I want to find which of 9 hafnium-doped crystals has a substitution energy of 0.291 eV, within 0.020 eV. I calculate the substitution energy for one candidate at a time with r2SCAN in VASP. Earlier calculations give the following distances to the site's neighbours for the candidates:

| candidate | crystal structure | defect | mean distance to neighbours (Å) |
|---|---|---|---|
| Ti2Cu | I4/mmm | Hf-doped, cell of 27 atoms | 2.871 |
| Zr2CS | P6_3/mmc | Hf-doped, cell of 32 atoms | 2.289 |
| Zr2PtIr3Si4 | P-4m2 | Hf-doped, cell of 30 atoms | 3.111 |
| LaPd2Sb2 | P4/nmm | Hf-doped, cell of 30 atoms | 3.620 |
| ZrWN2 | P-6m2 | Hf-doped, cell of 32 atoms | 2.114 |
| TiWC | P3m1 | Hf-doped, cell of 27 atoms | 2.191 |
| ScOs2 | P6_3/mmc | Hf-doped, cell of 36 atoms | 3.075 |
| TiAl6W | C2/m | Hf-doped, cell of 48 atoms | 2.815 |
| TaSi2 | P6_422 | Hf-doped, cell of 27 atoms | 2.730 |

From what I have seen before for hafnium-doped crystals, the distance to the site's neighbours and the substitution energy tend to rise together. I pick candidates on that basis.

First run: Hf-doped LaPd2Sb2, with a substitution energy of 3.641 eV. The result is above the target, so I picked Hf-doped TiWC, with a smaller distance to the site's neighbours of 2.191 Å. Result: 0.278 eV. Close enough to 0.291 eV. This is the one.